**Target density for HfO2 (P4_2/nmc): a search over pressure**

Using PBEsol in Quantum ESPRESSO, I look for the pressure at which HfO2 (P4_2/nmc) reaches a density of 10.70 g/cm³, within 0.02 g/cm³. Available settings: 0, 2.5, 5, 7.5 and 10 GPa. Calculations at other settings are not possible.

My first run is at 2.5 GPa. It gives 10.82 g/cm³. Result so far: too high. It is known that pressure raises the density, which points to 0 GPa. That run gives 10.69 g/cm³. It matches the target of 10.70 g/cm³ within the tolerance. Search complete.